We look for the biaxial strain in its plane at which the band gap of GeS (single layer) equals 1.765 eV, allowing a tolerance of 0.010 eV. The answer comes from calculations with RPBE in GPAW 26.7.0. Before these calculations, the structures had been relaxed with another method, PBE. The runs were limited to -0.75, 0, +0.75 and +1.5 %, and any answer has to be chosen from among these settings.

A first calculation at 0 % yields 1.871 eV. This is too high, and with only one run it is not yet clear which way to go. A second run is therefore made at +0.75 %, giving 1.920 eV.

Since the last step led away from the target, we try the other side, at −0.75 %, where the value is 1.771 eV. This is close enough to 1.765 eV to stop, after three runs in total.